### Selecting a crystal by minimum direct gap from among crystals of four elements

Among 13 crystals of four elements, we look for one whose minimum direct gap lies within 0.100 eV of 0.492 eV. The calculations use GPAW at the PBE level, one candidate at a time.

Each candidate's volume per atom has already been calculated. The values are summarised in the table below.

| candidate | volume per atom (Å³) |
|---|---|
| Cu2SiPbSe4 (I-4) | 25.38 |
| ScPb2BiO6 (Imm2) | 15.08 |
| Ba2NaLiBi2 (P-62m) | 36.02 |
| Zn2Pb2TeSe3 (Fmm2) | 32.40 |
| CsNaGeF6 (F-43m) | 17.94 |
| Hf2SeSF4 (P4/mmm) | 21.73 |
| RbNaSn2I6 (P4/mmm) | 49.01 |
| ZrHfTi2O8 (P2) | 13.06 |
| LaLu2YO6 (Pm) | 14.17 |
| GeSnTeSe (P1) | 29.25 |
| LiTa2AgO6 (R32) | 11.81 |
| MgZn2GeO4 (P-42m) | 13.26 |
| Na3CaLuSe4 (P-43m) | 30.68 |

For crystals of four elements, earlier calculations indicate that a smaller minimum direct gap mostly accompanies a larger volume per atom. The candidates are ranked accordingly.

First, Na3CaLuSe4 is calculated, giving 2.532 eV.

Since the value is too high, RbNaSn2I6 is tried next because of its larger volume per atom of 49.01 Å³. Its result is 0.422 eV.

As this falls within the tolerance, the search ends with this crystal after two runs.